Among 14 sheets that contain hafnium, one with an ionisation energy of 5.958 eV within 0.080 eV is sought. Candidates are calculated one after the other with LDA using VASP 6.6.1.

Earlier calculations provide the band gap for every candidate. These values are collected below.

```
candidate           form  band gap (eV)
ZrHfP2I2    single layer          0.846
ZrHf2Se3S3  single layer          0.479
Zr2HfSe6    single layer          0.271
HfSe2           3 layers          0.166
ZrHfN2Cl2   single layer          2.077
ZrHfPtS6    single layer          1.241
Hf3TeSeS4   single layer          0.509
HfS2        single layer          1.002
HfPt2S6     single layer          1.450
HfO2        single layer          4.947
Hf4Se3S5    single layer          0.587
Hf3Se5S     single layer          0.381
ZrHfSeS3    single layer          0.550
ZrHfAs2I2   single layer          0.813
```

As earlier results for sheets that contain hafnium show, those with a larger band gap mostly have a higher ionisation energy as well, and this relationship informs the order in which candidates are examined.

1. For ZrHfPtS6, the first crystal considered, the ionisation energy comes out as 6.357 eV.
2. The result is above the target, which points to a crystal with a smaller band gap. For Hf4Se3S5, with a band gap of 0.587 eV, the value obtained is 5.952 eV.

With this result, the crystal sought has been found, the target of 5.958 eV having been met after two runs.